At which pressure does the band gap of Rb2SrSnIBr5 (Pmmm) come to 0.930 eV, within 0.020 eV? This is determined with PBEsol in VASP 6.6.1. Calculations are available for 0, 0.5, 1 and 2 GPa only.

A first run at 0.5 GPa gives 1.029 eV. The value is too high. Since one run does not show which way to go, a second run is made at 0 GPa, giving 1.119 eV. A straight line through the last two runs reaches the target at about 1.05 GPa. The nearest available setting, 1 GPa, gives 0.942 eV. This result lies within the tolerance, so no further runs are made.